The goal is to find, among 12 crystals that contain molybdenum, a crystal whose Fermi velocity is 3.779 ×10⁵ m/s to within 0.200 ×10⁵ m/s. The Fermi velocity was computed with optB88-vdW in VASP, candidate by candidate. The table below lists the mean nearest-neighbour distance of each candidate, as known from earlier calculations.

| candidate | structure | mean nearest-neighbour distance (Å) |
|---|---|---|
| VAlMo | I4mm | 2.640 |
| W2Mo | I4/mmm | 2.746 |
| TaMo | CsCl type | 2.796 |
| TaW2Mo | Pmmm | 2.770 |
| IrMo | Pmma | 2.732 |
| NbMoN2 | P-6m2 | 2.206 |
| MnAlMo | I4mm | 2.524 |
| WMo | CsCl type | 2.749 |
| TaW2Mo | P4mm | 2.766 |
| NiMo | Pmma | 2.602 |
| RuMo | Pmma | 2.697 |
| ZrMo | CsCl type | 2.888 |

For crystals that contain molybdenum, earlier results suggest that those with a larger mean nearest-neighbour distance mostly have a higher Fermi velocity too. That helps narrow down which candidate to try.

First up: VAlMo, with a Fermi velocity of 2.730 ×10⁵ m/s. The value falls short, so the search moves to a larger mean nearest-neighbour distance. TaW2Mo (Pmmm), with 2.770 Å, comes out at 7.471 ×10⁵ m/s. A straight line through the last two results puts the target at a mean nearest-neighbour distance of about 2.669 Å. Of the candidates left, RuMo is closest (2.697 Å), and it gives 3.530 ×10⁵ m/s. Going by a straight line through the last two results, the target sits at roughly 2.702 Å in mean nearest-neighbour distance. Next is IrMo (2.732 Å), the closest match left, at 5.345 ×10⁵ m/s. After four runs, I have to report that the search came up empty. The results and the search rule both point to a mean nearest-neighbour distance somewhere between 2.697 Å and 2.732 Å, and there's no untried candidate in that interval. RuMo's value of 3.530 ×10⁵ m/s was the nearest we got.